At which pressure does the effective electron mass of NbPb2BiO6 (Pmm2) reach 0.51 mₑ, within 0.01 mₑ? r2SCAN+rVV10 calculations in VASP 6.6.1 answer this. The answer is limited to the computed settings, which are 0, 2, 4 and 6 GPa.

First run: 0 GPa, giving 0.54 mₑ. Because the first run, at the end of the range, gave too high a value, all remaining candidates lie on one side. The next is 4 GPa, with a result of 0.48 mₑ. Drawing a straight line through the last two runs puts the target near 2.0 GPa. The closest available setting is 2 GPa, which gives 0.51 mₑ. The result meets the target of 0.51 mₑ within the tolerance. The search is complete.